Finding the strain along [1-100] under uniaxial stress that gives GaN (wurtzite) a chosen electronic permittivity

We want the strain along [1-100] under uniaxial stress that brings the electronic permittivity of GaN (wurtzite) to 5.938. A deviation of up to 0.010 is accepted. The runs use PBE, in VASP. Bear in mind that the runs are limited to -3, -1.5, 0, +1.5 and +3 %.

Run one, at -1.5 %, returns 5.962. That is too high. One run cannot show which way to go, so we try a second setting, at +1.5 %. It gives 6.061. The last step was in the wrong direction. We try -3 % instead, on the other side, which gives 5.938. This meets the target of 5.938. We stop here.